# Control of the lattice parameter c of Ga5AsP4 (R3m) by way of the pressure

The task is to determine the pressure that brings the lattice parameter c of Ga5AsP4 (R3m) to 47.4168 Å ± 0.0200 Å, by calculations with PBEsol in ABINIT. The accessible settings are limited to 0, 0.5, 1 and 2 GPa.

The search begins at 0 GPa, which gives 47.5083 Å. It is established that pressure usually shortens the lattice parameters. With the value so far too high, the search continues at 0.5 GPa. The result is 47.4141 Å.

This is within the tolerance, and the search ends. Exactly 47.4168 Å would correspond, by interpolation, to about 0.486 GPa.